One at a time, 9 crystals with the spinel structure are calculated with HSE06 in the unnamed plane-wave code until one has a band gap of 2.1 eV, within 0.1 eV. Relaxation of the structures was done separately, with PBE. The mean atomic mass of each candidate is already known:

```
candidate  mean atomic mass (u)
CdRh2O4                    54.6
Cr2CdS4                    49.2
ZnAl2S4                    35.4
Mg2SnO4                    33.0
Cd2SnO4                    58.2
ZnRh2O4                    47.9
ZnCr2S4                    42.5
AlPt2O4                    68.7
MgAl2S4                    29.5
```

For crystals with the spinel structure, earlier results link a higher mean atomic mass to lower values of band gap in most cases, which guides the choice of candidate.

The first candidate is Cd2SnO4, with a band gap of 1.6 eV.

The value is too low, so Cr2CdS4 is tried next for its lower mean atomic mass of 49.2 u. It gives 1.8 eV.

By a straight line through the last two points, the target lies at a mean atomic mass near 35.7 u. The closest candidate left, ZnAl2S4 at 35.4 u, yields 3.4 eV.

Linear estimate from the last two results: a mean atomic mass of about 46.6 u. Next is ZnRh2O4, nearest at 47.9 u, giving 2.9 eV.

After four runs, the search ends without a match. The mean atomic mass sought lies between 47.9 u and 49.2 u, and none of the remaining candidates has a value there. The nearest was Cr2CdS4's, at 1.8 eV.